### Target maximum zone-centre phonon frequency without LO shift of ScGaN2 (P3m1) by varying the pressure

We searched for the pressure that brings the maximum zone-centre phonon frequency without LO shift of ScGaN2 (P3m1) to 658 cm⁻¹ within 4 cm⁻¹, using PBEsol in VASP 6.6.1. Runs are available only at 0, 5, 10 and 15 GPa.

The run at 0 GPa comes first and gives 617 cm⁻¹.

With the first run at an extreme setting and its value too low, the search can only continue to one side. 10 GPa gives 658 cm⁻¹.

That is within tolerance, so no further run is needed. The search took two runs.